Among 10 crystals that contain antimony, one with a formation energy of -1.1727 eV/atom, within 0.0500 eV/atom, is sought. Each candidate gets a separate PBE calculation in CP2K 2026.2.

Each candidate's mean atomic mass is known in advance and listed below.

| candidate | structure | mean atomic mass (u) |
|---|---|---|
| Li3SbTe4O12 | P1 | 42.25 |
| Ni3Sn2Sb2 | C2/m | 93.86 |
| Al6SbAs3P2 | Cm | 47.53 |
| VBi2SbO8 | I-4 | 59.89 |
| InBSb2 | R3m | 92.29 |
| AlTlSb2 | P-4m2 | 118.72 |
| AlGa4Sb5 | Imm2 | 91.47 |
| AlSbP2Cl2 | P2/m | 46.93 |
| Cs12BiSb3 | Pm-3m | 135.57 |
| GaIn2SbAs2 | P3m1 | 95.16 |

Among crystals that contain antimony, earlier results link a higher mean atomic mass to a higher formation energy in most cases. The search uses this.

Candidate one is AlSbP2Cl2, at -0.3146 eV/atom. This is too high, so the next candidate has a lower mean atomic mass: Li3SbTe4O12, at 42.25 u. It gives -1.1651 eV/atom. With this result, the crystal sought is found after two runs.